Among 10 crystals of four elements, which one has a minimum direct gap of 2.367 eV, within 0.080 eV? I find out with G0W0@PBE calculations in VASP, one crystal at a time. I took crystal structures that had already been relaxed with PBE+D3(BJ).

The mean atomic mass of each candidate is already known and listed below.

```
candidate           mean atomic mass (u)
PtSnSe2S2 (P2/m)                    89.3
BiSbSe2I2 (P2_1/m)                 123.7
ZrPtSe2S2 (P2/m)                    84.7
Al2BAsN4 (Cm)                       24.5
LiLaH2F2 (R3m)                      31.0
GaIn3TeSe3 (P3m1)                   97.3
SbAsTe2S (R3m)                      96.8
WMoSe3S (P3m1)                      91.5
ZnBeTeSe (Pmm2)                     70.2
Mo2TeSe2S (P3m1)                    84.9
```

For crystals of four elements, a higher mean atomic mass has mostly gone with a smaller minimum direct gap in earlier results, and this guides my choice.

1. My first calculation is for ZrPtSe2S2, which gives 1.216 eV.
2. The result is below the target. I therefore choose ZnBeTeSe, with a lower mean atomic mass of 70.2 u, and get 2.311 eV.

That fits 2.367 eV within the tolerance, and the search ends after two runs.